Target mean nearest-neighbour distance of Hf2TiCN2 (P3m1): determination of the biaxial strain in the (11-20) plane

At which biaxial strain in the (11-20) plane does the mean nearest-neighbour distance of Hf2TiCN2 (P3m1) reach 2.2116 Å, within 0.0020 Å? Calculations with PBE in Quantum ESPRESSO 7.5 answer this. Settings other than -0.5, 0, +0.5 and +1 % are not available.

A first run at 0 % yields 2.2170 Å. With the value too high and given that stretching a crystal usually moves its atoms apart, the next run uses −0.5 %. It gives 2.2081 Å. The search ends without a match. Settings −0.5 % and 0 % are neighbours whose results bracket 2.2116 Å, yet both fall outside the tolerance. Closest is −0.5 %, at 2.2081 Å, and a straight line between the two results meets the target near −0.30 %.